Screening crystals that contain tin by effective hole mass

Here we go through 16 crystals that contain tin, calculating the effective hole mass of one at a time with rev-vdW-DF2 in VASP, until one reaches 0.549 mₑ within 0.050 mₑ.

Earlier calculations give the band gap for every candidate, as listed here.

```
candidate   structure  band gap (eV)
Sn8Se5S3           P1          0.553
GeSnS3         P2_1/c          1.266
MgSnP2S6           C2          1.603
GeSnPb2S4          Pm          0.747
Ge7SnSe5S3         Pm          0.777
CdSnI3Br           Cm          1.612
GeSn3Se4       Cmc2_1          0.603
GeSnBi4Te8       C2/m          0.398
SnPbI2F2         P4mm          1.573
SrSnO2         P2_1/m          1.677
Sn2H2Se          C2/m          0.495
ZrSn3Se4S4      P-3m1          0.502
GeSnSe2            Pm          0.562
V2Sn3O8            C2          1.950
SnPb2O4            P1          1.908
Sn3Se2S4           Cm          0.689
```

Earlier results for crystals that contain tin show that those with a larger band gap mostly have a larger effective hole mass. This guides the choice of candidates.

1. First we calculate Sn2H2Se and obtain 0.282 mₑ.
2. That falls short. A crystal with a larger band gap is next, namely GeSnPb2S4 at 0.747 eV, giving 0.577 mₑ.

The search ends here, since this crystal is the one sought.